This memo describes a search among 11 crystals that contain tellurium for a crystal whose density is 9.7 g/cm³, within 0.2 g/cm³. Each candidate is calculated in turn with PBE+D3(BJ) in VASP 6.6.1. Each candidate's mean atomic mass is already available and is shown in the table below.

```json
[
  {"candidate": "VPtTe4", "structure": "P2/m", "mean atomic mass (u)": 126.07},
  {"candidate": "WMo2SnTe8", "structure": "Pm", "mean atomic mass (u)": 126.27},
  {"candidate": "Ga2Te3", "structure": "R-3m", "mean atomic mass (u)": 104.45},
  {"candidate": "Mo4Te3", "structure": "R-3m", "mean atomic mass (u)": 109.51},
  {"candidate": "ZrPtTeSe3", "structure": "Cm", "mean atomic mass (u)": 108.47},
  {"candidate": "TaSn3Te3Se5", "structure": "Pm", "mean atomic mass (u)": 109.56},
  {"candidate": "Sc2Bi2Te3S3", "structure": "Cm", "mean atomic mass (u)": 98.69},
  {"candidate": "HfTiTe2Se2", "structure": "P2/m", "mean atomic mass (u)": 106.58},
  {"candidate": "Ti2TeSe2S", "structure": "P3m1", "mean atomic mass (u)": 68.89},
  {"candidate": "GaIn5Te2Se4", "structure": "P3m1", "mean atomic mass (u)": 101.24},
  {"candidate": "PtWTe2Se2", "structure": "P3m1", "mean atomic mass (u)": 132.01}
]
```

The selection is guided by a trend seen in earlier results for crystals that contain tellurium: a higher mean atomic mass mostly comes with a higher density.

Starting with HfTiTe2Se2, the calculated density is 7.2 g/cm³. The result is below the target. We therefore move to a crystal with a higher mean atomic mass, namely WMo2SnTe8 (126.27 u), which gives 8.2 g/cm³. Since the value is too low, the next choice is PtWTe2Se2, with a higher mean atomic mass of 132.01 u. The result is 9.8 g/cm³. With this result, the search for a crystal near 9.7 g/cm³ is complete.